The mean nearest-neighbour distance of Ba3Ti2TaO9 (P4/mmm) versus the shear strain between [100] and [001], and where it meets the target

Which shear strain between [100] and [001] brings the mean nearest-neighbour distance of Ba3Ti2TaO9 (P4/mmm) to 2.164 Å, give or take 0.001 Å? The calculations below, done with SevenNet-l3i5 in SevenNet, settle it. Runs were only possible at 0, +1.12, +2.25 and +3.38 %, so the answer is limited to those points.

At 0 %, the first calculation comes out at 2.171 Å.

With the first run at the end of the range already too high, the search could only move one way. Running +2.25 % gave 2.164 Å.

That matches 2.164 Å within tolerance, so the search is done.